Suppose we need ZrHf3O8 (Pmm2) with a volume per atom of 11.21 Å³, within 0.01 Å³. Which strain along [001] under uniaxial stress achieves this? Calculations with PET-MAD-S 1.6 in UPET will tell. Calculations are available only at the following settings: -1, -0.5, 0, +0.5 and +1 %.

A first calculation at -1 % returns 11.07 Å³.

Recall that stretching a crystal usually gives it more volume. The value so far being too low, the next run takes -0.5 %, and the result is 11.11 Å³.

Continuing in the same direction to +0.5 % gives 11.20 Å³.

We have reached the target of 11.21 Å³ within the tolerance, so we stop.